Target: a mean nearest-neighbour distance of 3.08 Å, within 0.04 Å. The candidates are 13 crystals of space group Cm. Their mean nearest-neighbour distance is calculated one by one with MACE-MPA-0+D3(BJ) in MACE 0.3.16.

For all candidates, the mean atomic mass is known in advance. The values follow.

\begin{tabular}{lr}
\hline
candidate & mean atomic mass (u) \\
\hline
LaY2AlO6 & 44.0 \\
Al6Sb2As3P & 55.1 \\
Sb4AsTe4Br & 115.2 \\
SiGe5P6 & 48.1 \\
In4Te2SeS & 103.2 \\
Mg2ScGa3O8 & 30.8 \\
Al2Ga3InAs6 & 69.0 \\
Zn3CdO4 & 46.6 \\
Bi4I3Br & 162.1 \\
GaInAsP & 72.6 \\
BiSb3Te3Se2S & 114.7 \\
ScAl2InS6 & 40.6 \\
Mg2Zn2SeS3 & 44.3 \\
\hline
\end{tabular}

The candidates are crystals of space group Cm. For such crystals of space group Cm, earlier results link a higher mean atomic mass with a larger mean nearest-neighbour distance in most cases. The choice relies on this link.

The search starts with Mg2ScGa3O8. The result is 1.95 Å. That is too low. The next candidate has a higher mean atomic mass. It is Bi4I3Br, with a mean atomic mass of 162.1 u. It gives 3.06 Å. It matches the target of 3.08 Å. The search stops after two runs.